**The biaxial strain in the (001) plane at which LaAs (rock salt) attains a given volume per atom**

The question is at which biaxial strain in the (001) plane the volume per atom of LaAs (rock salt) reaches 28.846 Å³, within 0.080 Å³. Calculations with MACE-MPA-0 in MACE 0.3.16 answer it. Runs could be performed at -3, -2, -1 and 0 % and at no other settings.

Starting at 0 %, the result is 29.836 Å³.

The result is too high, and because stretching a crystal usually gives it more volume, the search moves to -2 %, where the value is 28.811 Å³.

This is close enough to the target, and two runs suffice.

An interpolation between the runs places exactly 28.846 Å³ at about -1.93 %.